Which pressure gives Cu2SeS (P3m1) a mean nearest-neighbour distance of 2.219 Å within 0.005 Å? Calculations with PBEsol in SIESTA answer this. The accessible settings are limited to 0, 5, 10, 15 and 20 GPa.

At 15 GPa, the first calculation yields 2.196 Å. The current value is too low. It is known that pressure usually brings the atoms closer together. Accordingly, 10 GPa comes next and yields 2.219 Å. This meets the target within the tolerance, which ends the search.